Screening crystals of three elements by density

For 10 crystals of three elements, MACE-MPA-0 calculations in MACE 0.3.16 determine the density one crystal at a time until one matches 3.72 g/cm³ within 0.30 g/cm³.

We already know the mean atomic mass of every candidate, as the following table shows.

\begin{tabular}{lrr}
\hline
candidate & structure & mean atomic mass (u) \\
\hline
Ni3Au2Sn2 & C2/m & 115.3 \\
Na2GeS3 & Cmc2\_1 & 35.8 \\
Nb4CrN5 & P-6m2 & 49.4 \\
Mn2PI & R-3m & 66.9 \\
MgSnSb2 & Ima2 & 96.6 \\
Ge2SnC & R3m & 69.0 \\
LiInTe2 & R-3m & 94.2 \\
Co3NiRu4 & P4/mmm & 80.0 \\
Ca2GeO4 & P-3m1 & 31.0 \\
Zr2GeO6 & Immm & 39.0 \\
\hline
\end{tabular}

The search draws on a trend from earlier results: crystals of three elements with a higher mean atomic mass mostly have a higher density. MgSnSb2 comes first and gives a density of 5.77 g/cm³. Too high, so we choose Co3NiRu4, whose mean atomic mass is lower at 80.0 u. Its result is 10.58 g/cm³. The rule of thumb fails for Co3NiRu4, whose result moves away from the target. Other factors besides the mean atomic mass matter. Since the value is too high, we move to a lower mean atomic mass and calculate Ca2GeO4 (31.0 u), which yields 3.58 g/cm³. With this result inside the tolerance, the search is complete.